## Picking a crystal by its formation energy among crystals of space group F-43m

Take 15 crystals of space group F-43m. We're looking for a formation energy of -0.729 eV/atom, to within 0.100 eV/atom. We compute one candidate at a time, with PBE in VASP 6.6.1. We already know the mean nearest-neighbour distance of each candidate from earlier calculations. Here they are.

```
candidate   mean nearest-neighbour distance (Å)
SrBIF4                                     1.97
KNbZnWO6                                   2.14
CaSeO4                                     1.90
CaZrNbPbO6                                 2.20
LaMgTlMoO6                                 2.13
KNbCdWO6                                   2.15
TiNiWMo                                    2.68
AlCoNiIr                                   2.53
InAu4Sb                                    2.98
LaTiAlGeO6                                 2.06
HfTaW4                                     2.82
MgHfZn4                                    2.74
CsKAgSbCl6                                 2.90
CaMgRh4O8                                  2.07
LiInCdNi                                   2.77
```

Earlier results on crystals of space group F-43m tell us something. Mean nearest-neighbour distances and formation energies mostly rise together there. A larger mean nearest-neighbour distance points to a higher formation energy. That guides the search.

Start with SrBIF4. It comes out at -2.738 eV/atom. The value is too low, so we move to a larger mean nearest-neighbour distance. We take TiNiWMo (2.68 Å) and get -0.051 eV/atom. The straight line through the last two results hits the target near 2.50 Å in mean nearest-neighbour distance. Of the crystals left, AlCoNiIr is nearest, with 2.53 Å. It comes out at -0.317 eV/atom. Linear estimate: a mean nearest-neighbour distance of about 2.30 Å. Closest remaining: CaZrNbPbO6, at 2.20 Å. Value: -2.580 eV/atom. That was four runs in total. Put the results next to the search rule and we get a window for the mean nearest-neighbour distance, from 2.20 Å to 2.53 Å. None of the untried crystals fits in that window. The nearest value we saw was for AlCoNiIr: -0.317 eV/atom.